Target: a band gap of 3.9 eV, within 0.1 eV, among 11 crystals that contain aluminium. Candidates are computed in turn with HSE03 in the unnamed plane-wave code. Relaxation of the structures was done earlier with PBEsol, not with the method used here. Known mean atomic mass of the candidates:

| candidate | structure | mean atomic mass (u) |
|---|---|---|
| AlGa2As3 | P3m1 | 65.2 |
| AlBiO3 | R-3 | 56.8 |
| AlGa5SbAs5 | P3m1 | 72.7 |
| AlGa3In2As6 | C2 | 76.3 |
| TaAlO4 | Cmc2_1 | 45.3 |
| AlGa5BiAs5 | P3m1 | 79.9 |
| AlCuC2O6 | R-3 | 21.1 |
| AlIn5AsP5 | P3m1 | 69.2 |
| AlGaInAs3 | C222_1 | 72.7 |
| AlIn4As2P3 | R3m | 72.9 |
| Al4GaIn7N12 | P3m1 | 47.9 |

The choice is guided by earlier results for crystals that contain aluminium: a higher mean atomic mass has mostly come with a smaller band gap.

First candidate: TaAlO4, with a band gap of 4.6 eV. To come down, the next choice is AlBiO3, whose mean atomic mass of 56.8 u is higher. It gives 3.9 eV. That matches the target of 3.9 eV, so this is the crystal sought, found after two runs.